The pressure required for PdTe2 (Pa-3) to have a mean nearest-neighbour distance of 2.6883 Å, within a tolerance of 0.0020 Å, is found through a series of PBEsol calculations in Quantum ESPRESSO. Runs can be carried out at 0, 1, 2, 3 and 4 GPa, and at no other setting.

A first calculation at 2 GPa yields 2.7060 Å.

Physical reasoning fixes the next step. The present value is too high, and pressure usually brings the atoms closer together, so the search continues with 4 GPa, giving 2.6887 Å. This value lies within the tolerance of the target, so the search stops here.